For CuAgS (P4/nmm), the goal is a lattice parameter c of 5.9908 Å within 0.0050 Å, and PBEsol calculations in VASP are used to find the pressure that achieves it. Because the runs could be performed only at 0, 4, 8 and 12 GPa, the search for the wanted value is restricted to these settings.

Starting at 0 GPa, the calculation returns 6.0045 Å. The value so far was too high. Because pressure usually shortens the lattice parameters, the next run used 8 GPa, which gave 5.9540 Å. From the last two runs, a linear estimate puts the target at roughly 2.2 GPa. At 4 GPa, the closest setting available, the result is 5.9785 Å. The search ended without a match. The target of 5.9908 Å lies between the results for 0 GPa and 4 GPa, which are adjacent among the available settings, yet both miss it by more than the tolerance. The nearest result is 5.9785 Å, for 4 GPa, and linear interpolation places the target at about 2.1 GPa.